Searching crystals of space group I-42m that contain oxygen for a given density

Among 9 crystals of space group I-42m that contain oxygen, we look for one with a density within 0.09 g/cm³ of 6.07 g/cm³. Calculations with PBE in ABINIT are run for one candidate at a time.

We already know the mean atomic mass of each candidate. The values are these:

| candidate | mean atomic mass (u) |
|---|---|
| CaTiAl2O6 | 23.79 |
| BaTiAl2O6 | 33.52 |
| Zr3HfO8 | 48.35 |
| TiAl2PbO6 | 40.50 |
| SrTiAl2O6 | 28.54 |
| SrTi2PbO6 | 48.65 |
| Zr2HfTiO8 | 44.73 |
| ZrHf2SnO8 | 57.91 |
| CaTi2PbO6 | 43.90 |

The choice is guided by earlier results for crystals of space group I-42m that contain oxygen, in which a higher mean atomic mass mostly comes with a higher density.

1. The first candidate is Zr2HfTiO8, with a density of 6.60 g/cm³.
2. Too high. A lower mean atomic mass should help, so the next candidate is CaTi2PbO6, with a mean atomic mass of 43.90 u. It gives 6.09 g/cm³.

This crystal meets the target of 6.07 g/cm³ within the tolerance, so it is the one we wanted.